Calculations with HSE06 in VASP are run on 11 crystals that contain chlorine in turn. The aim is a band gap of 5.073 eV. The tolerance is 0.100 eV. Before these calculations, the structures had been relaxed with PBE. For all candidates, the mean atomic mass is known in advance. It is listed in the following table.

```
candidate	structure	mean atomic mass (u)
BaHCl	P4/nmm	57.93
Na3ScCl6	P2_1/c	32.66
K2AlAgCl6	Fm-3m	42.57
Ca2PbCl6	P-3m1	55.56
K3BrCl2	P-6m2	44.68
CuAgCl2	P3m1	60.58
Na3BrCl2	P-6m2	36.63
NaLi2Cu3Cl6	P31m	36.68
Li5Br4Cl	I4/mmm	38.98
Cu2BrCl	Cm	60.61
Cs2GaTlCl3F3	R3m	70.33
```

Earlier results cover crystals that contain chlorine. They show that a higher mean atomic mass mostly comes with a smaller band gap. The workflow uses this to pick candidates.

The search begins with K3BrCl2, which gives a band gap of 5.529 eV. This result is too high. The next candidate therefore has a higher mean atomic mass. It is Ca2PbCl6, with a mean atomic mass of 55.56 u. Its result is 5.118 eV. This crystal meets the tolerance. The search among candidates is complete.